Tuning the density of Hg2SeS (P3m1) by biaxial strain in the (0001) plane

At which biaxial strain in the (0001) plane does the density of Hg2SeS (P3m1) come to 7.68 g/cm³, to within 0.02 g/cm³? Calculations with PBEsol in GPAW 26.7.0 are used to find out. Runs are limited to -2.4, -1.2, 0, +1.2 and +2.4 %.

The search starts at 0 %, with a result of 7.79 g/cm³.
Stretching a crystal usually lowers its density, and the value so far is too high. The next run accordingly uses +1.2 % and yields 7.69 g/cm³.
The result is within the tolerance, so no further runs are needed. Total: two runs.